## Tuning the volume per atom of MnFe4B2P (I4/mcm) by biaxial strain in the (100) plane

Calculations with CHGNet 0.3.0 in the chgnet package were used to locate the biaxial strain in the (100) plane at which the volume per atom of MnFe4B2P (I4/mcm) came to 9.468 Å³, within 0.009 Å³. Only the settings -4.5, -3, -1.5 and 0 % were available for the calculations.

The starting point was 0 %, with a result of 9.552 Å³.

The result was too high, so the next setting was taken on the side indicated by the relation that stretching a crystal usually gives it more volume. −1.5 % was then calculated, giving 9.472 Å³. This met the target of 9.468 Å³ within the tolerance, completing the search after two runs.